## Search over pressure for a given density of states near the Fermi level of In3Co4Au (P-6m2)

At which pressure does the density of states near the Fermi level of In3Co4Au (P-6m2) come to 0.967 states/eV per atom, within 0.007 states/eV per atom? Calculations with PBE in SIESTA 5.4.2 are used to answer this. Geometries come from a prior relaxation with PBEsol. No runs can be made at settings other than 0, 2.5, 5 and 7.5 GPa.

The first run, at 7.5 GPa, gives 0.931 states/eV per atom.

Starting from an extreme setting gave a value that is too low. That leaves settings on one side only, and the next run, with 5 GPa, gives 0.971 states/eV per atom.

The result lies close enough to the target of 0.967 states/eV per atom, so no further run is needed.